**Al4Sb3As (Cm): setting the in-plane stress by varying the biaxial strain in the (010) plane**

For Al4Sb3As (Cm), the biaxial strain in the (010) plane is sought at which the in-plane stress comes to −1.85 GPa (within 0.20 GPa). Calculations with PET-OMat-S in UPET were used for this. The available settings are limited to -1.5, -0.75, +0.75 and +1.5 %.

The first run, at +1.5 %, gives 1.57 GPa.

The value so far is too high. Since more stretching needs more tensile stress, the next run uses −0.75 %, which gives −0.86 GPa.

The linear estimate based on the last two points is about −1.67 %. Since −1.5 % is the nearest setting that can be used, it was run next and yields −1.71 GPa.

The target of −1.85 GPa is thus met within tolerance, and the search stops here.